Finding the share of K replaced by Rb that gives KF (rock salt) a set band gap

At which share of K replaced by Rb does KF (rock salt) reach a band gap of 5.681 eV, within 0.010 eV? PBEsol calculations in Quantum ESPRESSO answer this. Runs are possible only at 0, 25, 50, 75 and 100 %.

A first run at 0 % yields 6.187 eV. Since the first run, at an end setting, already gave a value that is too high, only one side is left. Next: 25 %, giving 5.791 eV. Right direction, not far enough, so 50 % is next: 5.675 eV. This matches 5.681 eV within the tolerance. The search ends after three runs. By interpolation, exactly 5.681 eV corresponds to about 48.7 %.